Out of 10 crystals of space group Pm, one with a net spin moment per atom of 1.0 μB is wanted, within 0.1 μB. The net spin moment per atom of each candidate is calculated separately, with PBE in Quantum ESPRESSO.

Earlier calculations give the density of states near the Fermi level of each candidate, as listed below.

```
candidate	DOS within 0.2 eV of the Fermi level (states/eV per atom)
ZnCd2CuO4	0.42
Fe3CoB4	0.69
NaLiMn2S4	0.55
CoNiRu2Si4	0.32
TiAlGa2P4	0.42
Co2Pd4SiGe2	0.59
CoNi2RuSi4	0.40
Co3Ni3Pd2	1.26
AlFe3Mo3Ge	0.77
LaYTi2O6	0.26
```

Since earlier results for crystals of space group Pm mostly pair a higher density of states near the Fermi level with a larger net spin moment per atom, the density of states near the Fermi level of each candidate serves as a guide to its net spin moment per atom. A first calculation for Co2Pd4SiGe2 gives a net spin moment per atom of 0.2 μB. The result is below the target. We therefore move to a crystal with a higher density of states near the Fermi level, namely AlFe3Mo3Ge (0.77 states/eV per atom), which gives 0.8 μB. Since the value is too low, the next choice is Co3Ni3Pd2, with a higher density of states near the Fermi level of 1.26 states/eV per atom. The result is 1.0 μB. Co3Ni3Pd2 meets the target with 1.0 μB, after three runs.